Target: a volume per atom of 9.793 Å³ for MgGeO3 (R32), within 0.020 Å³. Setting: biaxial strain in the (11-20) plane. Method: rigid-ion Morse in LAMMPS. Runs can be done only at -1.6, -0.8, 0, +0.8 and +1.6 %, and at no other settings.

At +1.6 %, the first result is 9.988 Å³. So far the result is too high, and stretching a crystal usually gives it more volume. That points to +0.8 %, and the run there gives 9.889 Å³. The last two runs, joined by a straight line, suggest about +0.02 %. At 0 %, the nearest setting on offer, the result is 9.792 Å³. That falls within tolerance, which finishes the search in three runs.